Choice of a crystal among crystals of space group P4/mmm by effective electron mass

The task is to find, among 10 crystals of space group P4/mmm, one with an effective electron mass of 0.34 mₑ within 0.01 mₑ. Candidates are calculated one by one with PBEsol in VASP 6.6.1. Each candidate's minimum direct gap, as found in earlier calculations, appears in the table below.

| candidate | minimum direct gap (eV) |
|---|---|
| Rb5PI2 | 0.8 |
| KSn2BiO6 | 2.5 |
| YAl2InN4 | 0.9 |
| Cs3NaIBrCl2 | 3.6 |
| NaLaTa2O7 | 2.3 |
| BaHfIn2O6 | 1.7 |
| CsCd4P3 | 0.4 |
| BaSrF4 | 6.6 |
| Cs2MgPbBr6 | 1.9 |
| BaSrZrSnO6 | 2.2 |

For crystals of space group P4/mmm, earlier results link a larger minimum direct gap to a larger effective electron mass in most cases. The choice of the next candidate follows this trend. The first candidate is Cs3NaIBrCl2, with an effective electron mass of 0.45 mₑ. To lower the result, a crystal with a smaller minimum direct gap is taken: BaSrZrSnO6 (2.2 eV). Its result is 0.34 mₑ. Its result meets the target of 0.34 mₑ within the tolerance, and the search among the crystals ends.